# Finding the pressure that gives LaS (rock salt) the Debye temperature we want

This example shows how to search for the pressure that brings the Debye temperature of LaS (rock salt) to 319.49 K, within 0.80 K. Each run is a PBEsol calculation in VASP. You cannot pick any setting you like, though. A run can be carried out at 0, 2, 4 and 6 GPa only.

Our first calculation is at 0 GPa. The result is 312.77 K.

Because the first run was already at an extreme setting and came out too low, only settings in the other direction remain. We therefore move to 4 GPa, which gives 321.39 K.

With the target bracketed by 0 GPa and 4 GPa, the next setting is 2 GPa, which gives 317.46 K.

Between the neighbouring settings 2 GPa and 4 GPa, the result passes the target of 319.49 K, yet neither lands within the tolerance. The search therefore ends without a match. The nearest result is 321.39 K, for 4 GPa, and interpolating in a straight line puts the target at about 3.0 GPa.